The task is to determine the biaxial strain in the (100) plane that brings the minimum direct gap of ZnCdSi2As4 (I-4) to 0.56 eV within 0.01 eV. All runs use WC in GPAW. Before these calculations, all structures had been relaxed with HSE06. The accessible settings are limited to -1, 0, +1 and +2 %.

The search starts at +1 %, which gives 0.68 eV.

The result is above the target. A second run at +2 % is needed to see which way to go, and it gives 0.56 eV.

This is within tolerance of the target, and the search ends.